# Tuning the birefringence of TiO2 (Fd-3m) by strain along [001] under uniaxial stress

For TiO2 (Fd-3m), the strain along [001] under uniaxial stress is varied until the birefringence comes to -0.0213 within 0.0020. Method: PBE, program: VASP. No settings other than -2.4, -1.6, -0.8 and 0 % can be run.

At -0.8 %, -0.0112 is obtained. This is too high. The direction is not known from one run, so a second run is made at 0 %. It gives 0.0000. By a straight line through the two latest results, the target lies at about -1.52 %. The run at -1.6 %, nearest to it, gives -0.0220. This meets the target of -0.0213 within the tolerance. No further runs were made.